Finding the biaxial strain in the (0001) plane that gives ZrHf2Se2S4 (P3m1) a target effective electron mass

Which biaxial strain in the (0001) plane brings the effective electron mass of ZrHf2Se2S4 (P3m1) to 0.566 mₑ, within 0.006 mₑ? The answer is sought with r2SCAN+rVV10 in VASP. Before these calculations, the crystal structures had been relaxed with PBE+D3(BJ). Calculations are available only at the following settings: -1, -0.5, 0, +0.5 and +1 %.

At −1 %, the result is 0.500 mₑ.

The opening run took the outermost setting and fell short of the target. This leaves a single direction open. Moving to −0.5 % gives 0.525 mₑ.

The linear estimate from the last two runs is about +0.32 %. We take +0.5 %, the nearest setting available, and obtain 0.579 mₑ.

The target lies between the results at −0.5 % and +0.5 %, so 0 % comes next. It gives 0.551 mₑ.

Between the neighbouring settings 0 % and +0.5 % the result passes the target value of 0.566 mₑ, but neither lies within the tolerance. The best available setting is +0.5 %, which gives 0.579 mₑ. Interpolating linearly puts the target at about +0.27 %.

For reference, the runs are repeated below in the sequence in which they were performed.

```
strain (%)	electron mass (mₑ)
-1	0.500
-0.5	0.525
0.5	0.579
0	0.551
```